Among 15 crystals that contain cadmium, we seek one with an effective electron mass of 0.176 mₑ to within 0.010 mₑ, calculating the effective electron mass with LDA in SIESTA 5.4.2 for one candidate at a time.

Earlier calculations provide the band gap for every candidate, as summarised in the following table.

| candidate | structure | band gap (eV) |
|---|---|---|
| ZnAl3GaCdO8 | R3m | 3.044 |
| Mg2ZnCdO4 | P4/mmm | 0.342 |
| CdPbS2 | P-4m2 | 0.964 |
| CdHg3I8 | Pmm2 | 1.300 |
| CdGe2SnO7 | C2 | 1.753 |
| Mg2ZnCdO4 | R-3m | 2.014 |
| Mg2Zn3Cd3O8 | P3m1 | 0.320 |
| CdPbSeS | P6_3mc | 0.915 |
| Zn3Cd3Te5Se | P3m1 | 0.311 |
| Cd4Pb2SeS5 | P3m1 | 0.824 |
| ZnAlGa3CdO8 | R3m | 2.454 |
| SrCdAsF | P4/nmm | 1.038 |
| Mg2CdO3 | C2/m | 2.087 |
| Li6CdCl8 | Fm-3m | 4.108 |
| MgZn3Cd4O8 | Pm | 0.334 |

For crystals that contain cadmium, earlier data suggest that the effective electron mass is mostly larger where the band gap is larger, which is used to direct the search.

1. We begin with ZnAlGa3CdO8, for which the effective electron mass is 0.254 mₑ.
2. As this exceeds the target, a crystal with a smaller band gap is chosen next: Mg2ZnCdO4 (R-3m), with 2.014 eV, which gives 0.272 mₑ.
3. The calculation for Mg2ZnCdO4 (R-3m) runs against the rule of thumb, moving away from the target, so the band gap cannot be the only guide. We continue with the remaining candidates. With the value too high, a smaller band gap is sought, and CdHg3I8 (1.300 eV) is selected. It returns 0.181 mₑ.

The result agrees with 0.176 mₑ within the tolerance, so this crystal is the one sought.